# Strain along [110] under uniaxial stress needed to reach a target transverse strain in ScPO4 (I4_1/amd)

The task is to find the strain along [110] under uniaxial stress at which ScPO4 (I4_1/amd) has a transverse strain of 0.6 %, to within 0.1 %. The calculations use PBEsol in SIESTA 5.4.2. The data set covers the settings -1.5, -0.75, +0.75 and +1.5 % and no others.

The search starts at -0.75 %, and the value there is 0.3 %. Because a crystal that is stretched in one direction usually shrinks across it, a result that is too low tells us which side to search on. The next run uses -1.5 % and gives 0.6 %. This is within the tolerance, so the search ends here.